Target: a density of 5.909 g/cm³ (tolerance 0.006 g/cm³) for ZrHfTi2O8 (Pm), adjusted through the biaxial strain in the (001) plane. Method: MACE-MPA-0+D3(BJ), MACE. The computed settings are restricted to -1, 0, +1 and +2 %.

At 0 %, the first calculation yields 5.866 g/cm³.

Because stretching a crystal usually lowers its density and the present value is too low, setting -1 % was taken next. It gave 5.908 g/cm³. This value lies within the tolerance of the target, and the search stops here.